Selecting among crystals of four elements by their minimum direct gaps

This search targets a minimum direct gap of 3.628 eV (within 0.100 eV) among 13 crystals of four elements. I calculate candidates one by one with HSEsol in VASP 6.6.1. The geometries come from an earlier relaxation with PBEsol, not from the method used for the properties.

For guidance, the table below gives the known mean atomic mass of each candidate.

\begin{tabular}{lr}
\hline
candidate & mean atomic mass (u) \\
\hline
AlInCu2O4 (P-3m1) & 41.6 \\
HfTiPb2O6 (Amm2) & 73.7 \\
SrTiSeO2 (Pmm2) & 49.3 \\
Sr2HfTiO6 (Amm2) & 49.8 \\
PbBiClO2 (Cmcm) & 96.7 \\
YCuSO (R3m) & 50.1 \\
ZnPbSeS (P3m1) & 95.9 \\
GaIn4Sb2P3 (Cm) & 86.5 \\
Mg4ZrSnO8 (F-43m) & 31.1 \\
SnPbBi2O6 (R-3) & 84.0 \\
ScGaCu2O4 (P-3m1) & 38.2 \\
TiZnBi2O6 (R3) & 62.7 \\
Mg2ZrTiO6 (Pmm2) & 28.4 \\
\hline
\end{tabular}

For crystals of four elements, earlier results indicate that the minimum direct gap is mostly smaller where the mean atomic mass is higher. This guides my choice.

For the first candidate, AlInCu2O4, the calculation gives 3.270 eV.

With the result below the target, I move to Mg4ZrSnO8, whose mean atomic mass of 31.1 u is lower. The calculation gives 4.218 eV.

From a linear estimate based on the last two results, I expect the target near a mean atomic mass of 37.6 u. The nearest remaining candidate is ScGaCu2O4, at 38.2 u, which yields 3.596 eV.

This crystal is the one sought, as its value is close enough to 3.628 eV to meet the tolerance.